At which strain along [001] under uniaxial stress does the density of states near the Fermi level of LaMnGe (P4/nmm) come to 1.05 states/eV per atom, within 0.01 states/eV per atom? We determine this with LDA in the unnamed plane-wave code. Only the settings -2, -1, 0, +1 and +2 % are open to calculation.

The first run, at 0 %, gives 1.09 states/eV per atom. This lies above the target, and a single run does not show which way to go, so we make a second run at -2 %, which gives 1.15 states/eV per atom. A straight line through the last two runs reaches the target at about +1.3 %. The nearest available setting is +1 %, and it gives 1.06 states/eV per atom. This lies within the tolerance of the target, so the search ends.